Determination of the biaxial strain in the (0001) plane that gives W2Mo2Se5S3 (P3m1) the required volume per atom

The biaxial strain in the (0001) plane is varied until the volume per atom of W2Mo2Se5S3 (P3m1) equals 18.3 Å³ to within 0.1 Å³. Each run is a calculation with PBE+D3(BJ) in GPAW. Runs can be carried out at -1.5, -0.75, 0, +0.75 and +1.5 % only.

A first calculation is carried out at 0 %. It gives 18.8 Å³. The present value is too high. As stretching a crystal usually gives it more volume, the appropriate next setting is −0.75 %. The calculation at this setting gives 18.6 Å³.

From the last two points, a linear estimate puts the target at roughly −1.88 %. Using −1.5 %, the nearest available setting, the calculation gives 18.3 Å³. This is sufficiently close to 18.3 Å³, and the search concludes at this point.